**A crystal with a target mean nearest-neighbour distance among crystals of space group Cm that contain platinum**

I wanted to find, among 10 crystals of space group Cm that contain platinum, one with a mean nearest-neighbour distance of 2.8035 Å give or take 0.0060 Å. Each candidate was calculated in turn with EAM in LAMMPS 22 Jul 2025.

Here are the candidates with their known mean atomic mass:

| candidate | mean atomic mass (u) |
|---|---|
| TiAu4Pt4 | 179.6 |
| Fe2NiPdPt2 | 111.2 |
| Fe6CoNi2Pd2Pt | 76.6 |
| FeCoNi4Pt3 | 103.9 |
| NiPt3W | 165.6 |
| CoCu5Pt | 81.7 |
| Fe3CoPt3 | 116.0 |
| NiCu2Pt | 95.2 |
| FeCo2Pt | 92.2 |
| CoPd2Pt | 116.7 |

Earlier results for crystals of space group Cm that contain platinum suggest that the mean nearest-neighbour distance is mostly larger when the mean atomic mass is higher. That guided my choice.

The first run, on FeCo2Pt, gives 2.5005 Å. The value is too low, so TiAu4Pt4 is tried next for its higher mean atomic mass of 179.6 u. It gives 2.8068 Å. So this crystal is the answer, after two runs.